At what biaxial strain in the (010) plane does the band gap of BN (Fmm2) come to 3.27 eV, within 0.01 eV? This is settled by calculations with rev-vdW-DF2 in VASP. No settings other than -1.5, -0.75, 0, +0.75 and +1.5 % were accessible to the calculations.

At 0 %, the first run yields 3.35 eV. The value is too high, but one run cannot show the direction. A second run at +1.5 % gives 3.27 eV. This falls within the tolerance, which concludes the search.